## Ba2ZrTiO6 (P4/mmm): matching a target mean nearest-neighbour distance by adjusting the strain along [110] under uniaxial stress

For Ba2ZrTiO6 (P4/mmm), we look for the strain along [110] under uniaxial stress at which the mean nearest-neighbour distance comes to 2.1606 Å within 0.0010 Å. All runs use PBEsol and are done in the unnamed plane-wave code. Runs can be done at -3, -2, -1 and 0 %, but not at any setting in between or beyond.

The search begins at 0 %, with a result of 2.1730 Å.

The current result is too high. Given that stretching a crystal usually moves its atoms apart, the setting -1 % is the sensible next step, and it yields 2.1670 Å.

A straight line through the last two runs reaches the target at about -2.1 %. The nearest available setting is -2 %, which gives 2.1611 Å.

That meets the target of 2.1606 Å. The search is complete after three runs.